Among 11 oxygen-doped crystals that contain nitrogen, a crystal with a change in volume per atom of 1.02 %, within 0.07 %, was sought. Candidates were calculated one after another using PBEsol in VASP. Earlier calculations had already given distance to the site's neighbours for every candidate. These values are listed below.

```
candidate   crystal structure                     defect  mean distance to neighbours (Å)
Zr2HfNbN4               P-6m2  O-doped, cell of 32 atoms                           2.2883
HfN               zinc blende  O-doped, cell of 32 atoms                           2.1368
Al5GaN6                  P31m  O-doped, cell of 36 atoms                           2.0150
Ga3P2N                   P3m1  O-doped, cell of 24 atoms                           2.3214
BaSrBrN                   R3m  O-doped, cell of 28 atoms                           2.7110
Ge5SnN8                  R-3m  O-doped, cell of 28 atoms                           2.1152
Hf3CN2                  P-3m1  O-doped, cell of 24 atoms                           2.3238
Zn4Si3GeN8                 P1  O-doped, cell of 32 atoms                           1.7459
HfTiCN                   P4mm  O-doped, cell of 32 atoms                           2.2681
B6PN5                      R3  O-doped, cell of 48 atoms                           1.6952
Al5GaP3N3                  Cm  O-doped, cell of 36 atoms                           2.0365
```

In earlier results for oxygen-doped crystals that contain nitrogen, a smaller change in volume per atom was mostly found where the distance to the site's neighbours was larger. This trend guided the search. The search began with O-doped Hf3CN2, whose change in volume per atom came out as 0.09 %. Since the last result fell short of the target, O-doped HfN was tried next, as its distance to the site's neighbours of 2.1368 Å was smaller. It gave -0.03 %. The result for O-doped HfN did not follow the rule of thumb and moved away from the target. Distance to the site's neighbours was evidently not all that mattered, and further candidates were calculated. Being too low, the value called for a crystal with a smaller distance to the site's neighbours. O-doped Al5GaN6, at 2.0150 Å, was chosen and gave 1.00 %. With a result within the tolerance around the target of 1.02 %, this crystal was taken as the match after three runs.